Using PBEsol in the unnamed plane-wave code, I searched for the biaxial strain in the (001) plane at which BaSrTi2O6 (Cm) has a mean nearest-neighbour distance of 2.046 Å, within 0.002 Å. The available runs are at 0, +1.5, +3 and +4.5 %, and computing at any other setting was not possible.

Starting at 0 %, the result is 2.052 Å. With the first run at the end of the range already too high, the search could only move one way. Running +3 % gave 2.031 Å. The last two results, joined by a straight line, hit the target at roughly +0.9 %. So next is +1.5 %, giving 2.046 Å. At +1.5 %, with 2.046 Å, the target of 2.046 Å is met. In total it took three runs.